For LaN (rock salt), the aim is a volume per atom of 18.254 Å³ within 0.020 Å³, reached by varying the strain along [001] under uniaxial stress. The runs use PBEsol in Quantum ESPRESSO. Calculations are available only at the settings -2.4, -1.2, 0, +1.2 and +2.4 %.

The opening run is made at 0 % and gives 18.052 Å³. It is known that stretching a crystal usually gives it more volume. As the result so far is too low, the search moves to +1.2 %, where the value is 18.144 Å³.

By a linear estimate through the last two points, the target lies at about +2.6 %. The next run therefore uses +2.4 % and gives 18.256 Å³. The result therefore matches the target of 18.254 Å³ within the tolerance, and no further runs are needed.